**Finding a crystal with a chosen minimum direct gap among crystals that contain lead**

This section searches 16 crystals that contain lead for one with a minimum direct gap of 3.087 eV. A deviation of 0.100 eV is allowed. Each candidate is calculated separately with rSCAN in GPAW. The structures used here come from an earlier relaxation with r2SCAN.

The mean atomic mass does not need to be calculated. The table lists it for every candidate.

| candidate | structure | mean atomic mass (u) |
|---|---|---|
| PbZrO3 | P4mm | 69 |
| Pb2SeS | P3m1 | 131 |
| BaHf2PbO6 | Pmm2 | 80 |
| ScNbPb2O6 | Amm2 | 65 |
| CsPbI2Br | Pmmm | 135 |
| CsPbI3 | Pnma | 144 |
| Ag2SnPbO4 | P-6m2 | 76 |
| Pb6Te5Se | P2/m | 163 |
| CaZrHfPbO6 | F-43m | 61 |
| SnPb3Te4 | P4/mmm | 156 |
| CsPbBr2Cl | P4/mmm | 107 |
| Pb3Se2S | P-3m1 | 135 |
| Pb2SeS | R-3m | 131 |
| In2Pb2O5 | Ima2 | 80 |
| Pb2TeSe | P4/mmm | 155 |
| Pb3Te2Se | P-3m1 | 159 |

The choice of candidate follows earlier results. For crystals that contain lead, the minimum direct gap mostly falls as the mean atomic mass rises.

The first candidate is Ag2SnPbO4. Its minimum direct gap comes out as 0.750 eV. This result is too low. So the next candidate should have a lower mean atomic mass. I chose CaZrHfPbO6, with a mean atomic mass of 61 u. It gives 3.702 eV. Following a linear estimate, the target should lie at a mean atomic mass of about 64 u. No remaining crystal is closer to this than ScNbPb2O6, at 65 u. Its result is 3.128 eV. The target of 3.087 eV is met within the tolerance. The search over crystals took three runs.